Which of 9 crystals that contain aluminium has a mean nearest-neighbour distance of 2.590 Å, within 0.030 Å? The mean nearest-neighbour distance is calculated with LAK in VASP 6.6.1, one candidate at a time. The known mean atomic masses of the candidates are listed below.

| candidate | mean atomic mass (u) |
|---|---|
| AlAuTe2 (I-42d) | 120 |
| Al2RuOs (P4/mmm) | 86 |
| La2YAlO6 (Fm-3m) | 49 |
| AlBiO3 (cubic perovskite) | 57 |
| Al3AsN4 (P-43m) | 26 |
| YAlN2 (P3m1) | 36 |
| ScAl2InO6 (P-3m1) | 31 |
| AlIn2Sb2N (I-4m2) | 86 |
| AlSbP2Cl2 (P2/m) | 47 |

Earlier results for crystals that contain aluminium show that those with a higher mean atomic mass mostly have a larger mean nearest-neighbour distance. This guides the choice of the next candidate.

First comes AlAuTe2, with a mean nearest-neighbour distance of 2.706 Å.

Too high. The search moves to a lower mean atomic mass and takes Al2RuOs (86 u). Its result is 2.606 Å.

The result meets the target value 2.590 Å. This crystal is the one sought, found after two runs.